**Selection of a crystal with a given minimum direct gap from crystals of three elements**

It is to be determined which of 9 crystals of three elements reaches a minimum direct gap of 3.2 eV, with a tolerance of 0.2 eV. The calculations are run one candidate at a time in VASP 6.6.1, with r2SCANh. The calculations were done on structures that had previously been relaxed with HSE06. Known values of mean atomic mass for all candidates are given in the following table.

```
candidate	structure	mean atomic mass (u)
ZrSiO4	F-43m	31
MgPbP2	I-42d	73
ScInS2	R3m	56
VAgO3	R-3	41
CdTiO3	I4/mcm	42
YInS2	R3m	67
BaGeF6	R-3m	40
SbNO	I2_12_12_1	51
MgBe2N2	P-3m1	14
```

Previous calculations on crystals of three elements mostly show a smaller minimum direct gap for those with a higher mean atomic mass. The search was guided accordingly.

1. A first calculation for ZrSiO4 yields 6.2 eV.
2. Since the value is too high, a higher mean atomic mass is looked for. ScInS2 (56 u) is chosen and gives 2.3 eV.
3. The linear estimate from the last two results is a mean atomic mass of about 50 u. The remaining candidate nearest to that is SbNO, at 51 u, and it gave 2.8 eV.
4. Fitting a straight line to the last two results gives a mean atomic mass of about 47 u. So CdTiO3 is next, at 42 u. Its result is 3.2 eV.

This crystal matches the target of 3.2 eV within the tolerance and is taken as the result of the search.